## Hunting for a particular surface energy among films that contain tin

The task is to find, among 9 films that contain tin, one with a surface energy of 2.297 J/m², give or take 0.070 J/m². Candidates are calculated one by one with r2SCAN+D3(BJ) in the unnamed plane-wave code.

The mean nearest-neighbour distance of every candidate is known from earlier calculations and is listed here.

| candidate | crystal structure | film | mean nearest-neighbour distance (Å) |
|---|---|---|---|
| BeSnP2(110) | I-42d | 5.7 Å | 2.2216 |
| SiGeSnN4(100) | P2_1/m | 14.2 Å | 1.7953 |
| Zn2GeSnAs4(100) | I-4 | 8.6 Å | 2.4401 |
| Mg2SnS3(10-10) | P-3m1 | 6.6 Å | 2.4265 |
| Sr2SnO4(110) | Cmce | 5.2 Å | 2.1190 |
| Li2SnF6(10-10) | P-31m | 17.5 Å | 1.9570 |
| Sr2HfSnO6(100) | I4/m | 5.6 Å | 2.0787 |
| Ag2SnSeS2(100) | Cmc2_1 | 18.3 Å | 2.4399 |
| SnO2(001) | rutile | 9.7 Å | 1.9973 |

The choice is guided by what earlier results show for films that contain tin: those with a larger mean nearest-neighbour distance mostly have a lower surface energy. For Mg2SnS3(10-10), the first crystal calculated, the surface energy is 0.670 J/m². That is too low, so the next candidate should have a smaller mean nearest-neighbour distance: SiGeSnN4(100), with 1.7953 Å. It gives 2.255 J/m². This crystal is the one the search set out to find.